### Screening crystals of two elements by density

The question is which of 11 crystals of two elements comes within 0.40 g/cm³ of a density of 14.24 g/cm³. Calculations with PBEsol in the unnamed code check one candidate at a time. The mean atomic mass of every candidate is already known:

```
candidate         mean atomic mass (u)
AlRu (rock salt)                    64
ZnAu (CsCl type)                   131
Fe8N (I4/mmm)                       51
Si7Ge (R3m)                         34
GaP (wurtzite)                      50
VBi (P6_3/mmc)                     130
Mo3Ir (Pm-3n)                      120
Si7Ge (P-43m)                       34
ZnAg (CsCl type)                    87
MgH2 (fluorite)                      9
Co2Si (P4/nmm)                      49
```

For crystals of two elements, earlier results link a higher mean atomic mass to a higher density in most cases. The search uses this to pick candidates.

The candidate Fe8N goes first and gives 8.03 g/cm³. The result falls short of the target. We move to a higher mean atomic mass and pick VBi (130 u), which gives 7.99 g/cm³. Against the rule of thumb, VBi lands further from the target. The mean atomic mass is clearly not the only factor. Since the value is too low, we choose ZnAu, whose mean atomic mass is higher at 131 u. Its result is 14.23 g/cm³. This crystal meets the target of 14.24 g/cm³. The search ends after three runs.